Our target is an elastic constant C13 of 127 GPa, within 3 GPa, among 14 crystals of space group R-3m that contain nitrogen. Candidates are calculated one at a time with PBEsol in the unnamed code. The following table collects the formation energy for each candidate, as obtained in earlier calculations.

| candidate | formation energy (eV/atom) |
|---|---|
| Y3AlN4 | -1.5691 |
| Ga4InN5 | -0.0521 |
| AlIn3N4 | -0.1111 |
| GaIn4N5 | 0.1409 |
| Sc4AlN5 | -1.8850 |
| Ti3AlN4 | -1.7389 |
| Sc3N2 | -1.6672 |
| Zn2InN | 0.1731 |
| Sc2AlInN4 | -1.2348 |
| Sc4GaN5 | -1.6733 |
| YGaN2 | -0.8973 |
| ScHfN2 | -2.0557 |
| YZrN2 | -1.9263 |
| Hf2AlN | -1.1032 |

Among crystals of space group R-3m that contain nitrogen, a higher formation energy has mostly gone together with a lower elastic constant C13 in earlier results. This trend guides which candidate we try next.

Calculating Y3AlN4 first, we find an elastic constant C13 of 95 GPa. Being below the target, this calls for a candidate with a lower formation energy. ScHfN2, at -2.0557 eV/atom, gives 131 GPa. Following a straight line through the previous two results, the target lies at a formation energy of about -2.0016 eV/atom. We therefore take YZrN2, whose formation energy of -1.9263 eV/atom is closest among the rest, and obtain 126 GPa. This is close enough to 127 GPa to satisfy the tolerance, and we take this crystal as the result.